On the pressure needed for a given volume per atom in NiHg4 (Im-3m)

For NiHg4 (Im-3m), the aim is a volume per atom of 21.735 Å³, within 0.100 Å³, and the pressure needed for it is sought through calculations with PET-OMat-S in UPET 0.3.1. Runs could be performed at 0, 1.5, 3, 4.5 and 6 GPa and at no other settings.

A first calculation at 3 GPa gives 22.539 Å³.
Here the value was too high, and pressure lowers the volume per atom. The next setting chosen on that basis was 6 GPa, giving 21.697 Å³.
The result falls within the tolerance, which concluded the search.
Interpolating between the runs places the exact value of 21.735 Å³ at about 5.86 GPa.